## Finding the right biaxial strain in the (001) plane for the mean nearest-neighbour distance of AlGa2B2N5 (Imm2)

For AlGa2B2N5 (Imm2), we want a mean nearest-neighbour distance of 1.707 Å (within 0.001 Å) and ask which biaxial strain in the (001) plane gives it. Calculations with rVV10 in the unnamed plane-wave code were used to find out. Only the settings -3.6, -2.4, -1.2 and 0 % were possible for the runs.

We started at -3.6 % and got 1.683 Å.

Our current value is too low. From physics we expect that stretching a crystal usually moves its atoms apart. Following that, we chose -2.4 %, and it gave 1.691 Å.

The linear estimate from the last two runs is about 0.0 %. We used 0 %, the nearest available setting, which gives 1.707 Å.

We stopped here, since this result is within the tolerance. In total the search took three runs.